This memo records a search for the share of Cl replaced by Br at which CsPbCl3 (cubic perovskite) reaches a band gap of 1.687 eV, give or take 0.020 eV. All runs use PBE in Quantum ESPRESSO. All structures used here had already been relaxed with r2SCAN. Runs are available only at 0, 33.3, 66.7 and 100 %.

A first calculation at 66.7 % yields 1.723 eV.
This is above the target, but one run alone does not show the trend. The second run, at 0 %, gives 2.093 eV.
The change went the wrong way, so the next setting is 100 %, on the opposite side. It yields 1.681 eV.
This is close enough to the target of 1.687 eV, and the search ends after three runs.
By interpolation, the setting for exactly 1.687 eV is close to 95.2 %.